The task is to find, among 12 crystals that contain nickel, a crystal whose volume per atom is 11.49 Å³ to within 0.50 Å³. I run PBE calculations in VASP for one candidate after another. The table below gives the mean atomic mass of each candidate, which is known in advance.

| candidate | structure | mean atomic mass (u) |
|---|---|---|
| SrInNi5 | Pnma | 70.8 |
| Mn2Fe3Ni5 | P2/m | 57.1 |
| Ni4RuW10 | P4_2/mnm | 144.9 |
| Pr2Ni6Pt3 | R-3c | 110.8 |
| LaNiAg | P-62m | 101.8 |
| Ni2PtSi4Ge | P2/m | 62.2 |
| K2Ni5Sn3 | I4/mmm | 72.8 |
| Mn3Ni4Ge4 | Immm | 62.7 |
| Lu12Ni2Sn3 | I4/mmm | 151.4 |
| ZnNi3N | Pm-3m | 51.1 |
| In2NiPd | P2_1/m | 98.7 |
| Sc5NiSb9 | P4/n | 92.0 |

For crystals that contain nickel, earlier results suggest that the volume per atom is mostly larger where the mean atomic mass is higher. I let this guide the search.

The first candidate is Sc5NiSb9. Its volume per atom comes out as 23.70 Å³. The result lies above the target. Next I take ZnNi3N, with a lower mean atomic mass of 51.1 u, and obtain 10.70 Å³. If I draw a straight line through the last two results, the target falls at a mean atomic mass of about 53.6 u. The closest remaining candidate is Mn2Fe3Ni5, at 57.1 u, and it yields 11.71 Å³. This is the crystal I was looking for, so the search ends here.